Here is our question. Which of 16 crystals that contain hafnium has a formation energy of -0.456 eV/atom, within 0.100 eV/atom? We calculate the formation energy for one candidate at a time, using PBE in VASP. The table below lists the mean atomic mass of every candidate. These values are already known.

```
candidate           mean atomic mass (u)
ZrHfSiGeSe8 (I-4)                   83.5
HfWSe5 (I4mm)                      108.2
HfCo2Si4Ge (Pm)                     60.2
HfWC2 (P4/mmm)                      96.6
ZrHfO4 (C2/m)                       55.6
HfSi (Cmcm)                        103.3
Hf2TiTaN4 (P2/m)                    80.2
HfTiMo2O8 (P2)                      45.5
Sr2HfSnO6 (Fm-3m)                   56.8
ZrHfO4 (P2_1/m)                     55.6
ZrHfTiO6 (Imm2)                     46.0
Hf4Co4Si7 (I4/mmm)                  76.4
CaLa2Hf (P-3m1)                    124.1
ZrHfRu2 (Heusler)                  118.0
HfCdNi (P-62m)                     116.5
HfWO5 (Pmn2_1)                      63.2
```

We can use earlier results for crystals that contain hafnium. In these, a higher mean atomic mass usually comes with a higher formation energy. So the mean atomic mass helps us choose. We start with ZrHfO4 (P2_1/m). The calculation gives -3.468 eV/atom. The value lies below the target. The next candidate should have a higher mean atomic mass. HfCdNi has 116.5 u, and it gives -0.194 eV/atom. A linear estimate from the last two results places the target near a mean atomic mass of 111.6 u. The closest remaining candidate is HfWSe5, at 108.2 u, giving -0.236 eV/atom. By a straight line through the last two points, the target lies near 64.7 u in mean atomic mass. HfWO5 (63.2 u) is nearest and gives -2.652 eV/atom. A straight line through the last two results puts the target at a mean atomic mass of about 104.1 u. Of the remaining candidates, HfSi comes nearest (103.3 u), and it gives -0.454 eV/atom. So this crystal matches the target of -0.456 eV/atom. We can stop the search now.